At which biaxial strain in the (111) plane does the in-plane stress of BaSnO3 (cubic perovskite) come to -6.7 GPa, within 0.6 GPa? This is determined with PBEsol in VASP 6.6.1. Computations were restricted to -2, -1, +1 and +2 %.

At +2 %, the first run yields 5.8 GPa.

As more stretching needs more tensile stress and the result so far is too high, the search moves to -1 %, giving -3.2 GPa.

From a straight line through the last two results, the target lies at about -2.2 %. We run at -2 %, the nearest setting available, and obtain -6.7 GPa.

This meets the target within tolerance, which ends the search.